The aim was a band gap of 1.251 eV for GeBiTe3 (P-31m), within 0.030 eV, by adjusting the number of layers. All runs were HSE06+D3(BJ) calculations in the unnamed plane-wave code. The structures had already been relaxed with r2SCAN+D3(BJ) before any of these calculations. Bear in mind that the only settings available for runs are 1, 2, 3 and 4 layers.

To begin with I did a run at 1 layer and got 1.630 eV.
The first run used a setting at one end of the range, and its result was too high. That leaves only the settings on one side, so I tried 2 layers next, which gave 1.240 eV.
That falls within the tolerance, so no further runs were needed.